**Searching among crystals that contain molybdenum for a target formation energy**

The task is to find, among 15 crystals that contain molybdenum, a crystal whose formation energy is -0.3250 eV/atom, within 0.0400 eV/atom. Each candidate is calculated in turn with PBE as implemented in Quantum ESPRESSO.

The table below lists the mean nearest-neighbour distance of the candidates, as obtained in earlier calculations.

| candidate | structure | mean nearest-neighbour distance (Å) |
|---|---|---|
| Zn3Mo | Cu3Au type | 2.73 |
| RbSrLaMoO6 | F-43m | 2.20 |
| TiCu2Mo | Pmn2_1 | 2.59 |
| TiMo4 | I4/m | 2.73 |
| W5Mo | Cmmm | 2.75 |
| Ni2WMo2 | C2/m | 2.60 |
| ReMoB2 | I4_1md | 2.09 |
| ZrMoCN | R3m | 2.21 |
| CoRuWMo | Pmmm | 2.69 |
| AgMo3 | Cu3Au type | 2.83 |
| Ti3Mo3Si5 | Cm | 2.46 |
| AlRu2Mo | P4/mmm | 2.65 |
| NbMoCN | P6_3mc | 2.19 |
| TiNb2MoN4 | P-6m2 | 2.17 |
| TiMoGe2 | P-6m2 | 2.65 |

Among crystals that contain molybdenum, a larger mean nearest-neighbour distance has mostly gone together with a higher formation energy in earlier results, and the choice of candidates is guided by this.

The search begins with AgMo3. Its formation energy is 0.4081 eV/atom.

This is too high, so a crystal with a smaller mean nearest-neighbour distance comes next: TiCu2Mo, whose mean nearest-neighbour distance is 2.59 Å. It gives 0.1505 eV/atom.

A straight line through the last two results puts the target at a mean nearest-neighbour distance of about 2.15 Å. Of the crystals left, TiNb2MoN4 comes nearest, with 2.17 Å, and gives -0.9725 eV/atom.

From the last two results, a linear estimate suggests a mean nearest-neighbour distance of about 2.41 Å. We therefore calculate Ti3Mo3Si5, whose mean nearest-neighbour distance of 2.46 Å is the closest left, and obtain -0.3252 eV/atom.

This crystal matches the target of -0.3250 eV/atom within the tolerance and is the one that was looked for.